We look for a crystal with a longitudinal speed of sound of 5.525 km/s, allowing 0.100 km/s. There are 11 candidates, all crystals of space group I-4. The calculations use r2SCAN in VASP, one candidate at a time. The mean nearest-neighbour distance of every candidate is known from earlier calculations. Here they are.

```
candidate	mean nearest-neighbour distance (Å)
Ga4InAs5	2.47
Mg2SiGeP4	2.33
MgHgGe2As4	2.49
Ga4SeC2S	2.11
AlCdAgHgTe4	2.71
In4SeC2S	2.31
Cd2SiGeP4	2.34
BeCdGe2As4	2.37
Al4SeC2S	2.08
In2CdSe4	2.62
CaMgInAgSe4	2.62
```

Earlier results for crystals of space group I-4 help here. In these, the longitudinal speed of sound is mostly lower when the mean nearest-neighbour distance is larger.

First candidate: MgHgGe2As4. Result: 4.275 km/s. The result is below the target. We pick a crystal with a smaller mean nearest-neighbour distance. This is Mg2SiGeP4, at 2.33 Å. It gives 6.862 km/s. A linear estimate from the last two results gives a mean nearest-neighbour distance of about 2.41 Å. The closest remaining candidate is BeCdGe2As4 (2.37 Å). Its result is 4.876 km/s. Linear estimate for the mean nearest-neighbour distance: about 2.36 Å. Nearest remaining candidate: Cd2SiGeP4, with 2.34 Å. Result: 5.590 km/s. This crystal matches the target. The search ends.